**Which share of In replaced by Ga gives the target lattice parameter c for InCuSeS (P3m1)**

Using UPET with PET-MAD-S 1.6, I looked for the share of In replaced by Ga at which the lattice parameter c of InCuSeS (P3m1) came to 6.582 Å, allowing a deviation of 0.010 Å. Runs were possible at 0, 33.3, 66.7 and 100 % and at no other settings.

The starting point was 33.3 %, and the run there gave 6.495 Å. The result fell short of the target, and I did not yet know which way to go, so I ran 100 % next to find out. It gave 6.342 Å. That moved away from the target, so I went to the other side, to 0 %, which gave 6.583 Å. That matched the target of 6.582 Å within the tolerance, so I stopped.